There are 8 crystals of space group P3m1 that contain iridium to choose from. We want one whose density is 10.84 g/cm³, to within 0.10 g/cm³. The density is calculated for each candidate in turn, with SevenNet 0.13.0 at the SevenNet-l3i5 level. Each candidate comes with a known mean atomic mass, shown here.

| candidate | mean atomic mass (u) |
|---|---|
| Al3CuIr | 67.3 |
| Co2Cu2PtIr | 105.4 |
| Co2RhIr | 103.2 |
| CoNiCuIr | 93.3 |
| CoIrRu | 117.4 |
| CoCuRhIr | 104.4 |
| AlCoCuIr | 85.4 |
| CoCuAgIr | 105.6 |

For crystals of space group P3m1 that contain iridium, earlier results link mean atomic mass and density. A higher mean atomic mass usually means a higher density. The choice follows that link.

1. For CoCuAgIr, the first candidate, we get 12.56 g/cm³.
2. Above target. The next choice is CoNiCuIr, with a lower mean atomic mass of 93.3 u. Its result is 12.64 g/cm³.
3. Against expectation, CoNiCuIr lands further from the target. Other factors besides the mean atomic mass play a role. Since the value is too high, we look for a lower mean atomic mass. AlCoCuIr has 85.4 u. It gives 10.89 g/cm³.

This crystal meets the target of 10.84 g/cm³ within the tolerance. We stop here, after three runs.